The aim is to find, among 9 crystals that contain niobium, a crystal whose formation energy is −0.858 eV/atom within 0.080 eV/atom. Each candidate is calculated in turn with PBEsol in SIESTA 5.4.2. The table below gives the mean nearest-neighbour distance of each candidate. All values come from earlier calculations.

| candidate | mean nearest-neighbour distance (Å) |
|---|---|
| ZrTi2NbSi4 (Pm) | 2.51 |
| NaNbS3 (R3c) | 2.40 |
| BaNbSbO6 (P312) | 2.08 |
| Ta2Nb2CrN5 (C2/m) | 2.10 |
| Ba2LaNbO6 (Pmm2) | 2.14 |
| TiNb2MoN4 (P3m1) | 2.17 |
| Cs2TaNbO6 (Fm-3m) | 2.21 |
| TiTaNbAl9 (Cm) | 2.70 |
| TaNbAs2 (Imm2) | 2.61 |

Among crystals that contain niobium, a larger mean nearest-neighbour distance mostly goes with a higher formation energy. This is known from earlier results. We use it to choose the next candidate.

The search starts with Cs2TaNbO6, which gives −2.592 eV/atom. The result is below the target. A larger mean nearest-neighbour distance is chosen next: TiTaNbAl9, with 2.70 Å, which gives −0.392 eV/atom. A linear estimate gives a mean nearest-neighbour distance of about 2.60 Å. Among the remaining candidates, TaNbAs2 comes closest at 2.61 Å. It gives −0.639 eV/atom. A straight line through the last two results puts the target at a mean nearest-neighbour distance of about 2.53 Å. Of the remaining candidates, ZrTi2NbSi4 comes nearest, with 2.51 Å. It gives −0.847 eV/atom. The target is met by ZrTi2NbSi4, at −0.847 eV/atom. In total, four runs were made.